The question addressed here is which biaxial strain in the (110) plane gives ZrTiN2 (P4/mmm) an in-plane stress of -7.0 GPa, to within 0.6 GPa. Runs are carried out with PBE in CP2K 2026.2. Calculations can be run only at the following settings: -1, -0.5, +0.5 and +1 %.

At +0.5 %, the starting point, the result is 3.0 GPa.

It is known that more stretching needs more tensile stress. With the present value too high, the search therefore moves to -1 %, which returns -6.6 GPa.

This is within tolerance of the target, so the search ends here.